Finding the isotropic strain at which BAs (zinc blende) reaches a given shortest interatomic distance

At what isotropic strain does the shortest interatomic distance of BAs (zinc blende) reach 2.100 Å, within 0.004 Å? To be settled by LDA calculations in the unnamed code. The available settings are -3, -2.5, -2, -1.5, -0.5, 0, +0.5, +1, +1.5, +2, +2.5 and +3 %. No runs are possible between or beyond them.

First run at -0.5 %: 2.039 Å.

The result is too low, and stretching the lattice lengthens the bonds. Moved to +2.5 % accordingly, which gives 2.100 Å.

This is close enough to 2.100 Å, so the search ends here, after two runs.